Target minimum direct gap for SrWO4 (I4_1/a) through adjustment of the biaxial strain in the (001) plane

The target is a minimum direct gap of 4.431 eV for SrWO4 (I4_1/a), with a tolerance of 0.006 eV. We vary the biaxial strain in the (001) plane and calculate each setting with WC in SIESTA. Structural relaxation was done beforehand with r2SCAN. Only the settings -4.5, -3, -1.5 and 0 % can be computed, and the search is restricted to these values.

At 0 %, the first calculation gives 4.304 eV. Since the first run, at the very edge of the range, fell short of the target, the search could only move one way. The run at −3 % followed and returned 4.375 eV. The last two points, joined by a straight line, suggest about −5.4 %. We take the nearest available setting, −4.5 %, which gives 4.432 eV. This is within the tolerance, so the search ends here.